Using PBE in VASP 6.6.1, I looked for the biaxial strain in the (001) plane at which the birefringence of BPO4 (I-4) equals 0.012 to within 0.001. Only the following settings could be computed: -3, -2, -1 and 0 %.

At 0 %, the result is 0.006.

Because I had started at an extreme setting and fallen short, there was only one direction left to go. I moved to −1 % and obtained 0.011. At −1 %, the result of 0.011 is close enough to 0.012. It took two runs.